# Finding the biaxial strain in the (001) plane that gives GaAs (zinc blende) a set maximum zone-centre phonon frequency without LO shift

The task is to set the biaxial strain in the (001) plane so that the maximum zone-centre phonon frequency without LO shift of GaAs (zinc blende) is 212.9 cm⁻¹, give or take 0.8 cm⁻¹. We use GFN1-xTB calculations in tblite 0.8.0. The runs are limited to -1.5, 0, +1.5 and +3 %.

The first run is at +3 %. It gives 203.4 cm⁻¹. The search started at one end of the range, and the result was too low. That leaves only the settings on one side. I chose +1.5 % for the next run. The result was 208.1 cm⁻¹. Fitting a straight line to the last two runs, we expect the target at about 0.0 %. We run at 0 %, as close as we can get. The result is 212.9 cm⁻¹. This result is within the tolerance. The search took three runs in total.